# Target minimum direct gap: a search through crystals that contain selenium

Target: a minimum direct gap of 0.7 eV, within 0.1 eV. Candidates: 16 crystals that contain selenium. Each is calculated in turn with PBEsol in VASP 6.6.1. The following table gives the formation energy of the candidates. These values come from earlier calculations.

```
candidate,structure,formation energy (eV/atom)
Sn2Pb3Te4Se,Cm,-0.36
CaMgZn2Sn2Se8,C2,-0.70
Pb2SeSO6,Pm,-1.25
MgPb3Te2Se2,R3m,-0.57
Mg3SeS2,I-4m2,-1.34
Mg6Te5Se,P3m1,-0.87
CaZn2SeS2,Imm2,-1.07
La4SeS3O4,Cm,-2.71
Cd6TeSeS4,R3,-0.55
Zn2CdTe2Se,I-4m2,-0.44
YAgSe2,P3m1,-1.20
Zn4PbSe5,R3m,-0.55
Mg2Pb2Te3Se,Fmm2,-0.50
GaAsP2Se6,P2_1,-0.07
MgCd3SeS3,R3m,-0.79
Zn5CdSe3S3,Cm,-0.70
```

For crystals that contain selenium, earlier results link the formation energy to the minimum direct gap. A higher formation energy mostly means a smaller minimum direct gap. Candidates are chosen accordingly.

Run 1: CaMgZn2Sn2Se8. Result: 1.3 eV.

The last result is too high. A crystal with a higher formation energy is next. This is Sn2Pb3Te4Se, with a formation energy of -0.36 eV/atom. It gives 0.2 eV.

The last two results define a straight line. It reaches the target near a formation energy of -0.51 eV/atom. Mg2Pb2Te3Se is the nearest candidate left, at -0.50 eV/atom. It gives 1.2 eV.

Since the value is too high, Zn2CdTe2Se follows. Its formation energy of -0.44 eV/atom is higher. The calculation gives 0.8 eV.

Its value meets the target of 0.7 eV within the tolerance. The search stops with this crystal.